SrCl2 (fluorite): finding the right share of Sr replaced by Ba for a target mean nearest-neighbour distance

Looking for the share of Sr replaced by Ba that puts the mean nearest-neighbour distance of SrCl2 (fluorite) at 3.13 Å to within 0.01 Å, using PBEsol calculations in VASP 6.6.1. The available settings are limited to 0, 25, 50, 75 and 100 %, and the answer must be sought among these.

Starting point 50 %, result 3.04 Å.

Below target. A second run at 100 % should show the direction. It gives 3.13 Å. Close enough to 3.13 Å, so we're done.